**Target ionisation energy: a search through films that contain cadmium**

Goal: among 10 films that contain cadmium, a crystal with an ionisation energy of 5.61 eV (within 0.08 eV). Each candidate was run singly with HSE06@PBE in GPAW 26.7.0. Geometry: relaxed with LDA prior to the calculations recorded here. The table below records the band gap of the candidates, taken from earlier calculations.

```
candidate	crystal structure	film	band gap (eV)
ZnCdSe2(11-20)	R3m	4.1 Å	3.0
Cd2SeS(100)	Pmn2_1	8.3 Å	2.6
CdF2(110)	fluorite	11.2 Å	5.2
ZnCd2Sn3O9(0001)	–	15 Å, Zn at the surface	3.2
MgCdS2(11-20)	P3m1	8.1 Å	3.6
CdSnO3(0001)	–	15 Å, Cd at the surface	3.1
CdTe(110)	zinc blende	11.3 Å	2.1
Zn2CdSe3(11-20)	P3m1	6.1 Å	2.8
Mg3Cd2O5(110)	–	8 Å, Cd at the surface	2.4
MgCdTe2(11-20)	P3m1	4.5 Å	3.4
```

The next candidate was chosen using earlier results for films that contain cadmium, in which a larger band gap mostly came with a higher ionisation energy. A first calculation on CdF2(110) gave an ionisation energy of 8.98 eV. Result too high. Moved to a smaller band gap with Cd2SeS(100) (2.6 eV): 6.52 eV. Since the value was too high, the next candidate needed a smaller band gap. CdTe(110), at 2.1 eV, was run and gave 5.60 eV. That matched the target of 5.61 eV within the tolerance, and the search among crystals stopped here.